The task is to find which of 13 crystals of space group Pm has a Young's modulus of 64.27 GPa, within 7.00 GPa. The Young's modulus is calculated for one candidate at a time, with PET-OMat-S in UPET. For each candidate, the mean nearest-neighbour distance is known from previous calculations. The table collects these values.

```
candidate      mean nearest-neighbour distance (Å)
Zr4Pd3PtGe4                                   2.64
CoNi2PtB4                                     1.98
Ga3In3SbAs2P3                                 2.51
Co3PtSi4                                      2.30
Al6Sb4AsP                                     2.55
Y4AlGaSb6                                     2.87
Ni3IrSi2Ge2                                   2.36
ScNi6C2S2                                     1.98
Mg3Zn2Cd3Se8                                  2.56
AlGa8InSb10                                   2.70
Ti3NiPd4Si8                                   2.43
Ti7NiSi8                                      2.47
Ca2Ga3Ag3                                     2.87
```

The candidates are crystals of space group Pm. For such crystals of space group Pm, earlier results link a larger mean nearest-neighbour distance with a lower Young's modulus in most cases. The choice relies on this link.

1. The first candidate is ScNi6C2S2. Its Young's modulus comes out at 92.95 GPa.
2. Too high. The next pick is Co3PtSi4, whose mean nearest-neighbour distance is larger, at 2.30 Å. The result is 217.34 GPa.
3. With Co3PtSi4, the result drifted away from the target. So the mean nearest-neighbour distance is only a rough guide. The search goes on. Since the value lies above the target, we choose a larger mean nearest-neighbour distance and calculate Y4AlGaSb6 (2.87 Å), which gives 28.48 GPa.
4. The last two results define a straight line. It reaches the target at a mean nearest-neighbour distance of roughly 2.76 Å. AlGa8InSb10, at 2.70 Å, is the nearest remaining crystal. It yields 67.05 GPa.

This crystal is the one sought. The search ends.